**Setting the band gap of Si2GeN4 (Pm) by strain along [001] under uniaxial stress**

We want the strain along [001] under uniaxial stress at which Si2GeN4 (Pm) has a band gap of 3.843 eV, give or take 0.010 eV. I used GFN1-xTB in tblite 0.8.0 to find it. At the moment the only settings I can compute are -3, -2, -1 and 0 %.

Starting at 0 %, I got 3.734 eV.

My first run sat at the very end of the available settings. Its value came out too low. So the search can only move in one direction. I ran -2 % next. The result is 3.919 eV.

A linear estimate through the last two runs points to about -1.2 %. -1 % is the nearest setting available, and it gives 3.836 eV.

This one is within the tolerance. The search is finished.